Using PET-OMat-S+D3(BJ) in UPET 0.3.1, we look for the biaxial strain in the (001) plane at which BiSb3Te4S2 (R3m) has a mean nearest-neighbour distance of 2.9053 Å, give or take 0.0007 Å. We can only run the calculation at -2.4, -1.2, 0, +1.2 and +2.4 %.

We start at 0 %, which gives 2.9144 Å. The value so far is too high. Since stretching a crystal usually moves its atoms apart, the next setting to try is −2.4 %, which gave 2.9040 Å.

Since the target falls between the runs at −2.4 % and 0 %, the next run is at −1.2 %, in between. That gives 2.9073 Å. This one does not resolve. The target, 2.9053 Å, falls between the results for the neighbouring settings −2.4 % and −1.2 %, and both are outside the tolerance. −2.4 % is the closer of the two, giving 2.9040 Å. A straight-line estimate places the target at about −1.9 %.